The aim here is to find the share of Sb replaced by As that gives AlSb (zinc blende) a lattice parameter a of 5.724 Å, within 0.030 Å. I ran the calculations with r2SCAN in VASP 6.6.1. Runs can be done at 0, 25, 50, 75 and 100 % and at no other setting.

I started at 25 %, which gave 6.056 Å. The result lies above the target, but one run says nothing about the direction, so I added a run at 75 %. That gave 5.804 Å.

Drawing a straight line through the last two results, I expected the target near 91 %. The closest setting I could use was 100 %, which gave 5.676 Å. This search ended without a match. 75 % and 100 % are next to each other among the available settings, and their results enclose 5.724 Å, yet both fall outside the tolerance. I record 100 % as the closest, with 5.676 Å. Interpolating linearly between them puts the target at about 91 %.